Which strain along [11-20] under uniaxial stress brings the minimum direct gap of ScInN2 (R3m) to its target value

For ScInN2 (R3m) we set out to find the strain along [11-20] under uniaxial stress at which its minimum direct gap reaches 1.426 eV, within 0.007 eV, by calculation with vdW-DF-C09 in SIESTA 5.4.2. Before these calculations, the crystal structures had been relaxed with PBEsol. Only the settings 0, +0.75, +1.5 and +2.25 % were available for runs, and no values between them have been computed.

At 0 %, the first calculation returned 1.439 eV. Since the first result was too high and had come from a setting at the edge of the range, every remaining candidate lay on a single side of it. The search moved to +0.75 %, and this run gave 1.403 eV. The settings 0 % and +0.75 % are neighbours, and the target of 1.426 eV lies between their results, yet both miss it by more than the tolerance allows. The closest result came from 0 %, at 1.439 eV, and a linear interpolation suggests the target would be reached at about +0.27 %.